The question addressed is at which pressure the density of MgGa2SiO6 (P-6m2) reaches 4.79 g/cm³, within 0.01 g/cm³. This is answered by PET-MAD-S 1.6 calculations in UPET 0.3.1. The choice of setting is confined to 0, 1.5, 3 and 4.5 GPa, as runs cannot be performed anywhere else.

A first run was made at 3 GPa, giving 4.85 g/cm³.

The value obtained so far is too high. Since pressure raises the density, the next run is made with 0 GPa, which gives 4.75 g/cm³.

A straight line through the last two runs reaches the target at about 1.2 GPa. The nearest available setting, 1.5 GPa, was run next and gave 4.80 g/cm³.

This agrees with the target of 4.79 g/cm³ within the tolerance. The search is therefore completed, after three runs.

The runs reported so far are collected in the following table, in the order in which they were made.

| pressure (GPa) | density (g/cm³) |
|---|---|
| 3 | 4.85 |
| 0 | 4.75 |
| 1.5 | 4.80 |